We search 8 crystals that contain lead for a maximum zone-centre phonon frequency without LO shift of 287 cm⁻¹, allowing 6 cm⁻¹. One candidate at a time is calculated with PBEsol in GPAW 26.7.0.

The bulk modulus of every candidate is already known from earlier calculations. The table lists these values.

| candidate | bulk modulus (GPa) |
|---|---|
| Li2AgPb (F-43m) | 47.59 |
| Ca3PbO (Pm-3m) | 57.08 |
| Pb2TeSe (P4/mmm) | 49.75 |
| ZnPbAsP (P3m1) | 56.65 |
| GeSnPb2 (P-4m2) | 38.62 |
| Au2Pb (cubic Laves) | 105.50 |
| Pb2SeS (Pmn2_1) | 53.28 |
| ScNbPb2O6 (Amm2) | 107.16 |

For crystals that contain lead, earlier results link bulk modulus and maximum zone-centre phonon frequency without LO shift: where the bulk modulus is higher, the maximum zone-centre phonon frequency without LO shift is mostly higher. This trend guides the choice.

First comes Pb2TeSe, whose maximum zone-centre phonon frequency without LO shift is 87 cm⁻¹. Too low, so we move to a higher bulk modulus. For Ca3PbO, with 57.08 GPa, the result is 287 cm⁻¹. That meets the tolerance. The search ends here after two runs.